The aim is a lattice parameter c of 12.7767 Å for Sc2Al2InN5 (R-3m), within 0.0040 Å, and the setting to vary is the share of Al replaced by Ga. Each run is a PBEsol calculation in VASP 6.6.1. I can only run the calculation at 0, 25, 50, 75 and 100 %, so I will restrict the search to these settings.

I begin at 25 %, which gives 12.7270 Å.

That is too low, and a single run does not tell me which way to go, so I try 50 % next. This gives 12.7474 Å.

If the value changed linearly, the target would be reached at about 86 %. The closest available setting is 75 %. It gives 12.7676 Å.

The value moved towards the target without reaching it, so I go further, to 100 %. It gives 12.7879 Å.

Between 75 % and 100 % there is no further setting to try, and the target 12.7767 Å lies between their results. Neither result is within the tolerance. I take 75 % as the closest, giving 12.7676 Å, and estimate by a straight line that 86 % would hit the target.